## Setting the share of N replaced by P to get the target shear modulus for BN (wurtzite)

I wanted to find the share of N replaced by P at which BN (wurtzite) has a shear modulus of 138.42 GPa (tolerance 3.00 GPa), so I ran UPET with PET-OMAD-S at several settings. Runs are possible only at 0, 25, 50, 75 and 100 %.

I began with 0 %, which gave 359.77 GPa.

The value from my first run was too high, and that run had used the last setting available in that direction. That left one side only, so I tried 25 % and got 232.17 GPa.

The last two runs, joined by a straight line, point to about 43 %. I went with 50 %, the closest I could do, which gave 178.44 GPa.

Following a straight line through the last two results, I expected the target near 69 %. So I tried 75 %, the nearest setting, and got 144.73 GPa.

I was heading the right way but hadn't reached the target, so I tried 100 % next. The result was 137.84 GPa.

This is close enough to 138.42 GPa, and the search ended with that run.

Exactly 138.42 GPa should be reached near 97.9 %, interpolating between the results.